The question here is at which biaxial strain in the (11-20) plane the strain normal to the plane of Ti3Ta3Al2C4 (P-3m1) reaches -0.410 %, within 0.080 %. We answer it with PBE calculations in GPAW 26.7.0. The available settings are limited to -1.6, -0.8, +0.8 and +1.6 %.

At -1.6 %, the first calculation yields 0.836 %.

Our current value is too high, and a crystal that is stretched in a plane usually gets thinner across it. The search therefore moves to +0.8 %, which gives -0.375 %. The result falls within the tolerance, so the search is finished after two runs.